Among 15 elemental crystals, I want the one whose elastic constant C12 comes to 116.0 GPa within 9.0 GPa. The elastic constant C12 is calculated with AM05 in SIESTA, candidate by candidate.

Table of volume per atom for the candidates, taken from earlier calculations:

```
candidate  structure  volume per atom (Å³)
Sc               bcc                24.006
Sc               fcc                23.781
Sn          P6_3/mmc                35.653
Pd               fcc                14.379
Mg               fcc                22.636
Pt               fcc                14.924
W                bcc                15.721
Hf               fcc                21.516
Li               fcc                20.128
Cu               fcc                11.184
Ti               fcc                16.825
C            diamond                 5.655
Na               bcc                36.675
C           P6_3/mmc                 5.717
Ge           diamond                23.604
```

Among elemental crystals, a larger volume per atom has mostly gone with a lower elastic constant C12 in earlier results, so I let the volume per atom guide my choice.

For Sc (fcc), the first candidate, the elastic constant C12 is 46.7 GPa.

The result is too low. Next is Pt, with a volume per atom of 14.924 Å³, which is smaller. It gives 257.7 GPa.

Drawing a straight line through the last two points, I expect the target near a volume per atom of 20.872 Å³. I take Hf (21.516 Å³) and get 97.7 GPa.

Taking the last two results as a straight line, the target lies at a volume per atom near 20.762 Å³, so I calculate Li (20.128 Å³) next: 11.4 GPa.

The result for Li moved away from the target, against the rule of thumb, so volume per atom is not all that counts. I carry on. Since the value is too low, I pick W, whose volume per atom is smaller at 15.721 Å³. Result: 224.3 GPa.

Linear estimate: a volume per atom of about 17.963 Å³. Among the remaining crystals Ti comes closest at 16.825 Å³. It gives 108.0 GPa.

This crystal meets the target of 116.0 GPa, and the search is over.